## Crystals of space group Pmm2 that contain nitrogen screened by Young's modulus

Task: among 13 crystals of space group Pmm2 that contain nitrogen, find one whose Young's modulus is 102.12 GPa, within 20.00 GPa. The Young's modulus comes from PET-OMAD-S calculations in UPET, done one at a time. Known values of the formation energy, from earlier calculations, are listed for each candidate below.

```
candidate,formation energy (eV/atom)
GaIn3Sb3N,0.114
Ta5MoN6,-1.232
GaIn3As3N,-0.066
Al2In2SbAs2N,-0.147
GaInSbN,0.074
Ta3VW2N6,-1.049
TiRuMo2CN,-0.387
AlIn3SbN3,-0.005
AlIn3Sb3N,0.116
Al4SbAs2N,-0.334
ZrNbN2,-1.473
Ta5NbN6,-1.357
TaWMo2N4,-0.703
```

Among crystals of space group Pmm2 that contain nitrogen, a higher formation energy mostly goes with a lower Young's modulus, according to earlier results. The search uses this as a guide. Ta3VW2N6 is calculated first. The result is 492.23 GPa. The value lies above the target, so the next candidate needs a higher formation energy. AlIn3Sb3N, with 0.116 eV/atom, gives 55.07 GPa. A straight line through the last two results reaches the target at a formation energy near -0.009 eV/atom. Next is AlIn3SbN3, closest at -0.005 eV/atom, which gives 99.73 GPa. That settles it: this is the crystal that was looked for.